# Crystals of space group Amm2: picking one by its mean nearest-neighbour distance

We have 9 crystals of space group Amm2 and want one whose mean nearest-neighbour distance is 2.4597 Å, give or take 0.0200 Å. We calculate the mean nearest-neighbour distance for one candidate after another with PBE in VASP 6.6.1.

The mean atomic mass is known for each crystal, and we list it below:

```
candidate  mean atomic mass (u)
RuWO5                        52
FeCu2Sn                      75
Si3Ge4Sn                     62
AlIn3P3N                     60
Cd4Cu7Ag                     84
MnFeCoNi                     57
Al12CuRu                     35
KLuSn2O6                     55
Ni3Cu3Sn2                    76
```

If we look at earlier results for crystals of space group Amm2, a higher mean atomic mass mostly comes with a larger mean nearest-neighbour distance. We choose the next candidate with that in mind. We try Cd4Cu7Ag first and find 2.6387 Å. The result is above the target, so we go for a lower mean atomic mass. With FeCu2Sn, at 75 u, we get 2.6125 Å. Since we're above the target, we try Si3Ge4Sn, with its lower mean atomic mass of 62 u. It gives 2.4510 Å. That is the one we want, so we stop the search after three runs.